This search looks for the biaxial strain in the (110) plane at which the minimum direct gap of Al2CdS4 (I-4) comes to 4.44 eV, to within 0.01 eV. PBE0@PBE calculations, run in GPAW 26.7.0. All structures were relaxed with r2SCAN before these calculations. The available settings are -1.2, 0, +1.2 and +2.4 %, and no others can be run.

The starting run, at 0 %, yields 4.63 eV.

Result too high, direction unknown. At +1.2 %: 4.57 eV.

Right direction, not far enough. Next run at +2.4 %: 4.44 eV.

This result is close enough to 4.44 eV, and the search ends.